Finding the biaxial strain in the plane normal to [001] that gives CdSiP2 (chalcopyrite) a chosen volume per atom

For CdSiP2 (chalcopyrite), the question is which biaxial strain in the plane normal to [001] gives a volume per atom of 21.85 Å³ within 0.04 Å³. It is answered with PBE calculations, run in the unnamed code. Runs are possible at -0.49, 0, +1.2 and +4.69 %, and not at any setting in between.

A first run is made at 0 %. It gives 21.67 Å³.

Here the value is too low, and stretching a crystal usually gives it more volume. This points to +4.69 % as the next setting, which yields 22.35 Å³.

Drawing a straight line through the two latest points puts the target at roughly +1.24 %. At +1.2 %, the nearest available setting, the result is 21.87 Å³.

This meets the target of 21.85 Å³ within the tolerance, and no further runs are needed.